CoNiSi4 (P4/nmm): setting the mean nearest-neighbour distance by changing the shear strain between [001] and [100]

The target is a mean nearest-neighbour distance of 2.3034 Å for CoNiSi4 (P4/nmm), with a tolerance of 0.0008 Å. The shear strain between [001] and [100] is varied, and each setting is calculated with PET-OMat-S in UPET 0.3.1. Only the values 0, +1.8, +3.6 and +5.4 % can be sampled in the calculations.

The first run, at 0 %, gives 2.3139 Å.

Run one used the outermost setting, and the value came out too high. The remaining settings are all on one side. The search moved to +1.8 %. This run gave 2.3086 Å.

A linear estimate from the last two runs puts the target near +3.6 %. The closest setting is +3.6 %. It gives 2.3032 Å.

The value is within the tolerance. No further runs are needed. The search took three runs.

The table below lists all runs in the order in which they were made.

| strain (%) | mean nearest-neighbour distance (Å) |
|---|---|
| 0 | 2.3139 |
| 1.8 | 2.3086 |
| 3.6 | 2.3032 |